Among 10 crystals of four elements, the aim is to find one whose minimum direct gap equals 2.401 eV to within 0.100 eV. Candidates are calculated one after another with HSE06@PBE in GPAW 26.7.0. All calculations start from structures relaxed beforehand with PBE.

The following table gives the known mean atomic mass of every candidate.

```
candidate          mean atomic mass (u)
RbLuTeSe (Pmm2)                  116.75
Zr2SiSnO8 (I-4m2)                 38.10
Mg3ZnSi2O8 (R-3m)                 23.03
BaCdSO (R3m)                      74.45
CsAsH2O4 (P2_1/m)                 34.23
K2LaLuS4 (C2/m)                   65.04
MgCdGe2O6 (R3)                    37.80
ZnIn2GeO6 (R-3)                   46.36
RbPb2IO6 (Fm-3m)                  72.28
CaLaAlO4 (I4mm)                   38.57
```

For crystals of four elements, earlier results indicate that the mean atomic mass and the minimum direct gap mostly move in opposite directions: a higher mean atomic mass tends to accompany a smaller value of minimum direct gap. The choice of candidates follows this.

1. First, Zr2SiSnO8 is calculated, giving a minimum direct gap of 5.185 eV.
2. This result is too high, so the next candidate has a higher mean atomic mass: RbLuTeSe, with 116.75 u. It gives 2.355 eV.

With this result the search for a crystal matching 2.401 eV is complete.